The question was at which pressure the mean nearest-neighbour distance of RhRu (C2) would reach 2.622 Å, within 0.002 Å. Calculations with PBEsol in SIESTA were used to answer it. Calculations could be performed at 0, 4, 8, 12 and 16 GPa, and at these settings alone.

The value obtained in the first run, at 0 GPa, was 2.641 Å. The current result was too high. As pressure usually brings the atoms closer together, the setting was moved to 8 GPa, where the value came out at 2.621 Å. This lay within the tolerance of the target, and the search ended there after two runs. Exactly 2.622 Å would have required a setting of about 7.60 GPa, as interpolated between the runs.